For SiO2 (rutile), we want to find the pressure at which the band gap comes to 7.74 eV, within 0.05 eV. We answer this with calculations using r2SCAN in the unnamed plane-wave code. We cannot choose any setting we like here. The only ones we can run are -2, -1, 0, 0.9, 2.1, 3, 4.5, 7, 9, 15, 22.5, 30, 50, 75 and 100 GPa.

The first run, at 0 GPa, gives 6.51 eV. The value is below the target. With only one result, we do not yet know which direction raises it, so we try 3 GPa next and get 6.67 eV. If we draw a straight line through the last two results, it meets the target at roughly 23.06 GPa. We take the closest available setting, 22.5 GPa, and get 7.60 eV. The last step went the right way but not far enough, so the next run is at 30 GPa, further on. It gives 7.83 eV. Here no available setting gives the target. The neighbouring settings 22.5 GPa and 30 GPa give results on either side of 7.74 eV, yet both fall outside the tolerance. The nearest result comes from 30 GPa, which gives 7.83 eV. If we draw a straight line between the two results, it meets the target at about 27.07 GPa.